For Mg2Ge (antifluorite), the share of Ge replaced by Sn is varied until the transverse speed of sound comes within 0.04 km/s of 2.88 km/s. All runs use PET-OMAD-S in UPET. The settings that can be computed are 0, 25, 50, 75 and 100 %.

Starting at 100 % gives a value of 2.46 km/s. The search began at the end of the range. That first value was too low. So the remaining settings all lie on one side. Next comes 50 %, which gives 2.88 km/s. This is within the tolerance of the target. The search ends.